Using PBE in CP2K 2026.2, I calculate the band gap of 11 crystals that contain gallium one at a time until one gives 0.86 eV within 0.20 eV. The calculations start from structures previously relaxed with PBEsol. Below, the candidates are listed with their known mean atomic mass.

```
candidate   structure  mean atomic mass (u)
GaAlAs2          Ima2                    62
Sc2AlGaO6          Cm                    28
HfMn6Ga6       P6/mmm                    71
GaAlP2            R3m                    40
Ga3Ni2          P-3m1                    65
Ga5As2P3          R3m                    59
Al3Ga2InP6         Pm                    43
GaCl2            Pnna                    47
GaPt2Sb        Pmn2_1                   145
AlGaP2O8           C2                    24
YGa2           P6/mmm                    76
```

In earlier results for crystals that contain gallium, the band gap mostly falls as the mean atomic mass rises, so a higher mean atomic mass points to a smaller band gap. I picked candidates on that basis.

1. HfMn6Ga6 comes first, and its band gap is 0.00 eV.
2. Too low, so next comes Ga5As2P3 with a lower mean atomic mass of 59 u, giving 1.04 eV.

With this result, the search is complete. This is the crystal I was after.